Search among 13 crystals of space group P-4m2 for an effective hole mass of 1.020 mₑ within 0.100 mₑ, calculating one candidate at a time with LDA in VASP.

The table gives the minimum direct gap of each candidate, taken from earlier calculations.

| candidate | minimum direct gap (eV) |
|---|---|
| LuTaO4 | 2.8 |
| B2PN | 0.4 |
| ZrHf4TiSi2O16 | 4.0 |
| AlInAs2 | 0.7 |
| Cd2TeSe | 0.4 |
| ScTaO4 | 2.9 |
| Ga2AsP | 1.1 |
| AlBAs2 | 0.5 |
| YTaO4 | 2.8 |
| CsKCdSe2 | 1.2 |
| AlBP2 | 0.6 |
| Al2SbP | 0.5 |
| Hf4TiSi2GeO16 | 4.2 |

The choice is guided by earlier results for crystals of space group P-4m2: where the minimum direct gap is larger, the effective hole mass is mostly larger.

Beginning with ZrHf4TiSi2O16, the result is 5.927 mₑ.

The result is too high, so B2PN follows, its minimum direct gap smaller at 0.4 eV. Result 0.245 mₑ.

The result is too low, so Ga2AsP follows, its minimum direct gap larger at 1.1 eV. Result 0.148 mₑ.

With Ga2AsP the result moved away from the target. So minimum direct gap is not all that counts, and the search continues. Since the value is too low, LuTaO4 is calculated next, its minimum direct gap (2.8 eV) being larger. The result is 1.275 mₑ.

To bring the result down, CsKCdSe2 was tried, having a smaller minimum direct gap of 1.2 eV. It gives 1.007 mₑ.

This crystal meets the target of 1.020 mₑ within tolerance. Search ends.